To find the pressure giving ZrO2 (fluorite) a volume per atom of 10.94 Å³ (tolerance 0.02 Å³), a series of PBE calculations was carried out in VASP. Runs can be carried out at 0, 2.5, 5, 7.5 and 10 GPa, and nowhere in between.

Starting at 0 GPa, the result is 11.17 Å³. At this stage the result is too high. It is known that pressure lowers the volume per atom, so the search moved to 2.5 GPa, which gave 11.06 Å³.

The last two runs, joined by a straight line, reach the target at approximately 5.2 GPa. The next run is therefore at 5 GPa, which gives 10.95 Å³. As this is within the tolerance around the target, the search ends.